Here we search 10 films that contain titanium for one with a density of states near the Fermi level of 0.442 states/eV per atom, accepting a deviation of 0.030 states/eV per atom. The calculations, made one candidate at a time, use PBEsol in CP2K 2026.2.

The following table gives the mean nearest-neighbour distance for every candidate. These values were obtained in earlier calculations.

| candidate | crystal structure | film | mean nearest-neighbour distance (Å) |
|---|---|---|---|
| TiTaV3(110) | – | 8 Å, Ti at the surface | 2.49 |
| TiAl3(100) | I4/mmm | 7.6 Å | 2.71 |
| TiPtSi2(010) | Pmn2_1 | 5.5 Å | 2.50 |
| Ti2CN(110) | P4/mmm | 6.4 Å | 2.08 |
| ZrTiCoSi2(100) | I-4m2 | 7.6 Å | 2.45 |
| TiGe2(001) | Fddd | 8.7 Å | 2.63 |
| TiMoSi(001) | – | 7 Å, Mo at the surface | 2.56 |
| TiNbC2(110) | P4/mmm | 6.6 Å | 2.13 |
| LaTiSi2(100) | Pmn2_1 | 7.5 Å | 2.59 |
| TiIrSi2(001) | P2_1/m | 18.1 Å | 2.41 |

Within films that contain titanium, earlier results show that the density of states near the Fermi level is mostly higher when the mean nearest-neighbour distance is larger. This observation guides the choice that follows.

The first candidate is TiPtSi2(010), with a calculated density of states near the Fermi level of 0.739 states/eV per atom. Since the value is too high, the next candidate should have a smaller mean nearest-neighbour distance. We take TiIrSi2(001) (2.41 Å) and find 0.551 states/eV per atom. We are above the target, so we look for a smaller mean nearest-neighbour distance. The choice falls on TiNbC2(110), with 2.13 Å, which gives 0.242 states/eV per atom. After three runs, the search can be brought to a close. The results so far, read together with the guiding rule, place the mean nearest-neighbour distance of the wanted crystal between 2.13 Å and 2.41 Å. None of the candidates not yet tried lies in this interval. The nearest value obtained was that of TiIrSi2(001), at 0.551 states/eV per atom.